The mean nearest-neighbour distance of La4TeS3O4 (Cm) depends on the biaxial strain in the (100) plane. We look for the biaxial strain in the (100) plane that gives 2.3483 Å, within 0.0006 Å. For this we run PBE calculations in VASP 6.6.1. Settings in between cannot be run. The allowed settings are -1, -0.5, 0, +0.5 and +1 %.

The first setting tried is 0 %. It yields 2.3540 Å. Our value is too high. It is known that stretching a crystal usually moves its atoms apart. This points to −0.5 % as the next setting. With −0.5 %, the value is 2.3510 Å. A linear estimate from the last two runs points to about −0.95 %. We take the nearest setting, −1 %. The result is 2.3485 Å. The result agrees with 2.3483 Å within the tolerance. The search ends after three runs.